We determine the biaxial strain in the (0001) plane at which the maximum zone-centre phonon frequency without LO shift of AlBPN (P-6m2) reaches 1068 cm⁻¹ within 6 cm⁻¹, using PBE+D3(BJ) calculations in VASP. Calculations are available only at the following settings: -2.4, -1.6, -0.8 and 0 %.

The first run, at 0 %, gives 1022 cm⁻¹. An extreme setting was tried first. Its result was too low, which leaves only the settings on one side of it. Of these, -0.8 % is run next and gives 1052 cm⁻¹. The linear estimate is -1.23 %. The nearest setting, -1.6 %, is calculated next and gives 1083 cm⁻¹. Neither -1.6 % nor -0.8 %, two neighbouring settings whose results enclose the target of 1068 cm⁻¹, comes within the tolerance. -1.6 % is closest, with 1083 cm⁻¹. By linear interpolation, the target would be reached at about -1.21 %.